Finding the thickness of a hydrogen-capped film with (110) faces that gives SiC (zinc blende) its wanted ionisation energy

The task: find the thickness of a hydrogen-capped film with (110) faces that gives SiC (zinc blende) an ionisation energy of 5.059 eV, within 0.004 eV. We use PBE in VASP. Only the settings 6.2, 9.2, 12.3 and 15.4 Å are available for a run, and the search stays within them.

Starting at 12.3 Å, we find 5.069 eV.

Too high, and with only one run we cannot yet choose a direction. At 6.2 Å, the second run yields 5.161 eV.

We reverse direction, because the last step increased the distance to the target. At 15.4 Å we get 5.059 eV.

With this value inside the tolerance, no further run is needed.

All runs from the steps above appear in the table below, in the sequence in which they take place.

```json
[
  {"thickness (Å)": 12.3, "ionisation energy (eV)": 5.069},
  {"thickness (Å)": 6.2, "ionisation energy (eV)": 5.161},
  {"thickness (Å)": 15.4, "ionisation energy (eV)": 5.059}
]
```